We look for the crystal among 10 crystals that contain indium whose elastic constant C44 is 38.63 GPa, within 1.00 GPa, and calculate the elastic constant C44 of one candidate at a time with SevenNet-l3i5 in SevenNet. Earlier calculations supply the mean nearest-neighbour distance for all candidates, and the table below lists them.

| candidate | structure | mean nearest-neighbour distance (Å) |
|---|---|---|
| AlInCdO4 | R3m | 2.02 |
| GaInS2 | P4/mmm | 2.73 |
| Sc6In2O | Fm-3m | 2.44 |
| InAg3Au | R3m | 2.93 |
| GaInAs2 | P3m1 | 2.56 |
| InNi3 | I4/mmm | 2.61 |
| LaScIn6 | P4/mmm | 3.22 |
| In4SbAs2P | R3m | 2.67 |
| AlInSe3 | R32 | 2.62 |
| InNiSb2 | P-4m2 | 2.58 |

Earlier results indicate that, within crystals that contain indium, the elastic constant C44 is mostly lower where the mean nearest-neighbour distance is larger. This trend guides the selection.

We begin with InAg3Au and obtain 7.74 GPa.

Too low, so we pick a crystal with a smaller mean nearest-neighbour distance. The choice is Sc6In2O, at 2.44 Å, which gives 38.55 GPa.

This matches the target of 38.63 GPa, and the search stops after two runs.